To find which of 17 crystals of space group P4/mmm reaches a formation energy of 0.612 eV/atom within 0.100 eV/atom, the candidates are calculated one after another with GPAW at the PBE level. For all candidates the mean atomic mass is available in advance, as the following table shows.

```
candidate  mean atomic mass (u)
Nb2CrFe                      73
CaMgHf2P4                    68
Mn2ZnPd                      70
TaRuCN                       77
NaInO                        51
Ta2NbRu3                    126
Li2AlPb                      62
Ba2ZrSnO6                    58
Rb2PdCl4                     60
Mg2HfTiO6                    37
Sr2NbSbO6                    49
AlRuBi2O6                    64
MgPb                        116
Nb2Cu                        83
FeCu3                        62
Ba2NbAlO6                    49
CuIr                        128
```

Earlier results for crystals of space group P4/mmm show that those with a higher mean atomic mass mostly have a higher formation energy, and this trend guided the choice of candidates.

Calculated first, FeCu3 has a formation energy of 0.081 eV/atom. Too low a result leads next to Nb2CrFe, whose mean atomic mass of 73 u is higher, and the calculation gives -0.041 eV/atom. Contrary to the guiding rule, the result for Nb2CrFe lies further from the target, so factors other than the mean atomic mass also play a part. As the result falls short of the target, the search turns to a crystal with a higher mean atomic mass, namely Nb2Cu (83 u), and obtains 0.634 eV/atom. This crystal is therefore the one that was sought, and the search ended there.